At what pressure does LaB2ClO4 (P-1) reach a volume per atom of 12.6 Å³, to within 0.1 Å³? To find out, we run PBEsol calculations in VASP 6.6.1 at several settings. The set of settings that can be run is fixed to 0, 4, 8 and 12 GPa.

The first run, at 0 GPa, gives 13.3 Å³. The current result is too high. It is known that pressure lowers the volume per atom, so the search continues with 4 GPa. This gives 12.6 Å³. The result falls within the tolerance, which completes the search.